This experiment searches 12 crystals of space group P4/nmm for a density of states near the Fermi level of 0.544 states/eV per atom, allowing 0.020 states/eV per atom either way. Each candidate is calculated separately with WC, using GPAW. All calculations start from structures that were relaxed earlier with PBE. Known values of the mean atomic mass for the candidates are as follows.

| candidate | mean atomic mass (u) |
|---|---|
| MgMnGe | 50.62 |
| SrAu2As2 | 126.28 |
| Fe2P | 47.55 |
| Fe2Sb | 77.82 |
| NbCrN | 52.97 |
| LiCoAs | 46.93 |
| SrPt2As2 | 125.52 |
| Fe2As | 62.20 |
| SrPd2As2 | 90.06 |
| ZrInCuBi | 119.64 |
| InBi | 161.90 |
| SrNi2As2 | 70.97 |

A guide for the search comes from earlier results for crystals of space group P4/nmm. Within this group, a higher mean atomic mass mostly goes with a lower density of states near the Fermi level.

Starting with LiCoAs, the calculated density of states near the Fermi level is 0.779 states/eV per atom.

The result lies above the target, which points to a higher mean atomic mass. The next candidate is SrPd2As2, with 90.06 u, and it gives 0.531 states/eV per atom.

That is within the tolerance, so this is the crystal the search was meant to find.